I want the strain normal to the plane of TiTaAl6 (Cmmm) to come to 0.43 %, within 0.07 %, and I search for the biaxial strain in the (001) plane that achieves this with LDA calculations in VASP 6.6.1. Keep in mind that the calculations cover just -3, -1.5, +1.5 and +3 %. Values in between were not computed.

My first run, at -3 %, gives 0.84 %. The current result is too high. I use the fact that a crystal that is stretched in a plane usually gets thinner across it to choose the side, and run +1.5 %. The result is -0.34 %. Drawing a straight line through the last two results, I expect the target near -1.4 %. I run the closest available setting, -1.5 %, and get 0.39 %. This meets the target of 0.43 % within the tolerance, and the search stops.